The task is to find the biaxial strain in the (0001) plane at which the mean nearest-neighbour distance of KGdTeSe (R3m) reaches 3.1199 Å, within 0.0010 Å. We answer it with PBE calculations in VASP. Calculations are available only at 0, +0.75, +1.5 and +2.25 %, so the answer has to be chosen from among these settings.

At 0 %, the first run gives a value of 3.1007 Å.

The result up to now is too low. It is known that stretching a crystal usually moves its atoms apart, so the setting should be changed in that sense, and we therefore try +1.5 %, obtaining 3.1194 Å. This is within the tolerance, so the search ends here after two runs.